# On the biaxial strain in the (0001) plane at which SnS2 (CdI2 type) attains a prescribed band gap

At what biaxial strain in the (0001) plane does the band gap of SnS2 (CdI2 type) come to 2.611 eV, within a tolerance of 0.010 eV? This is settled by calculations at the PBE0@PBE level in GPAW 26.7.0. The calculations start from structures that had been relaxed with PBE+D3(BJ). Calculations are, however, available only at -1, -0.5, 0, +0.5 and +1 %, so the answer must be drawn from these settings alone.

Starting at 0 %, one obtains 2.727 eV.

The result lies above the target, but one run cannot indicate the direction to move. A second run at -0.5 % gives 2.794 eV.

On a linear estimate, the target should be met at approximately +0.87 %. The closest setting on offer is +1 %, and there the result is 2.610 eV.

With the target met to within the tolerance, nothing further is required.